The search covers 14 crystals that contain oxygen and seeks an electronic permittivity of 4.14, within 0.08. The electronic permittivity of each candidate is calculated separately with r2SCAN in the unnamed plane-wave code.

Earlier calculations give the band gap of each candidate, listed in the following table.

```
candidate   structure  band gap (eV)
Y2InCu3O6        C2/m           2.18
Li2CO3           C2/m           5.29
Sr2HfSiO6       Fm-3m           4.91
SrO2             Cmcm           3.00
YHO2           Pmn2_1           5.43
RbKNb2O6          R3m           2.90
ScGaSiGeO7         P1           4.65
ScInW2O8        P-3m1           3.57
CaSnO3            R-3           3.79
NbInO4           P2/c           3.77
SrZn2O3          Immm           1.87
Ba2ZrPbO6       Fm-3m           2.79
Sc2GaInO6          R3           3.96
GeO2             Pbcn           2.81
```

Within crystals that contain oxygen, earlier results link a larger band gap to a smaller value of electronic permittivity in most cases. The candidates are chosen accordingly.

Starting with ScInW2O8, the electronic permittivity is found to be 3.42. The result lies below the target. The search therefore moves to Ba2ZrPbO6, whose band gap is smaller at 2.79 eV, and obtains 4.73. A straight line through the last two results places the target at a band gap of about 3.14 eV. Of the remaining candidates, SrO2 comes closest with 3.00 eV, and it gives 2.66. This result is too low, so the next candidate has a smaller band gap: GeO2, with 2.81 eV. It gives 4.11. This crystal fulfils the condition, which concludes the search.